At what share of Te replaced by Se would the lattice parameter b of BiSbTe3 (single layer) reach 7.20 Å, within 0.01 Å? Calculations with PBE in VASP 6.6.1 were used to find out. Only a fixed set of settings was available for the simulations: 0, 16.7, 50, 83.3 and 100 %.

At 0 %, the starting point, the result was 7.58 Å. An extreme setting opened the search and produced a value above the target. The next step therefore went the only way left, to 50 %, where the result was 7.34 Å.

The last two runs, joined by a straight line, pointed to roughly 79 %. At 83.3 %, the closest setting on offer, the result was 7.24 Å. Drawing a straight line through the two latest results suggested about 97 %. The nearest setting, 100 %, gave 7.18 Å. The target of 7.20 Å lay between the results for 83.3 % and 100 %, two neighbouring settings, but neither came within the tolerance. The closer of the two was 100 %, at 7.18 Å. A straight line between the two results reached the target at about 94 %.

All of these runs are collected in the following table, in the order they were carried out.

| share replaced (%) | b (Å) |
|---|---|
| 0 | 7.58 |
| 50 | 7.34 |
| 83.3 | 7.24 |
| 100 | 7.18 |